This section searches for the biaxial strain in the (001) plane at which WO3 (ReO3 type) has a density of 6.813 g/cm³, within 0.030 g/cm³. The runs use PBE in Quantum ESPRESSO. The data set covers -2, -1, 0, +1 and +2 % and no intermediate settings.

Starting at +2 % gives a value of 6.583 g/cm³.

So far the result is too low, and stretching a crystal usually lowers its density. This points to 0 % as the next setting. It gives 6.830 g/cm³. Since this lies within the tolerance of the target, no further runs are needed.